Goal: the share of In replaced by Al that brings the maximum zone-centre vibration frequency of InSe (rock salt) to 177.8 cm⁻¹, within 3.0 cm⁻¹. Each run is a calculation with MACE-MPA-0 in MACE 0.3.16. The setup allows runs at 0, 25, 50, 75 and 100 %, with no settings in between or beyond these.

At 50 % the result is 156.2 cm⁻¹. Too low so far. Since a single run gives no direction, a second one follows at 0 %, with 119.8 cm⁻¹. Linearly, the last two runs point to about 80 %. The run at 75 %, as close as the settings allow, gives 169.8 cm⁻¹. Still short of the target in the same direction. The run at 100 % gives 179.9 cm⁻¹. That is close enough to the target of 177.8 cm⁻¹, and the search stops after four runs.